# The strain along [001] under uniaxial stress required for a given phonon-limited resistivity at 300 K of LaMg (CsCl type)

This entry determines the strain along [001] under uniaxial stress at which LaMg (CsCl type) attains a phonon-limited resistivity at 300 K of 41.12 μΩ cm, within a tolerance of 0.04 μΩ cm. The calculations use PBEsol and were run in the unnamed plane-wave code. It should be understood that results can be obtained solely at -2, -1, 0, +1 and +2 %.

The search begins at 0 %, where the value obtained is 41.24 μΩ cm.

The value exceeds the target. One run alone does not indicate the direction of change, so a further run follows at +1 %, giving 41.60 μΩ cm.

Moving in the opposite direction, the next run is made at −2 %. It gives 40.69 μΩ cm.

According to a straight line through the last two points, the target lies at about −0.6 %. Of the available settings, −1 % is nearest. It yields 41.04 μΩ cm.

The search ends without a setting that satisfies the tolerance. The closest result, 41.04 μΩ cm, belongs to −1 %. The target of 41.12 μΩ cm lies between the results for −1 % and 0 %, and a straight line between them meets it at about −0.6 %.